**The thickness of a film with (110) faces at which TiRuTe (half-Heusler) reaches a target electron affinity**

We search for the thickness of a film with (110) faces that sets the electron affinity of TiRuTe (half-Heusler) to 3.686 eV within 0.002 eV. Each run uses r2SCAN in GPAW 26.7.0. Calculations are available only at 4.3, 6.4, 8.6 and 10.7 Å.

The initial setting is 6.4 Å. It yields 3.786 eV.

The result lies above the target. A second run at 8.6 Å is needed to find the direction. It yields 3.690 eV.

The direction is correct and the distance is not yet sufficient. A run at 10.7 Å returns 3.686 eV.

With this result inside the tolerance, the search stops.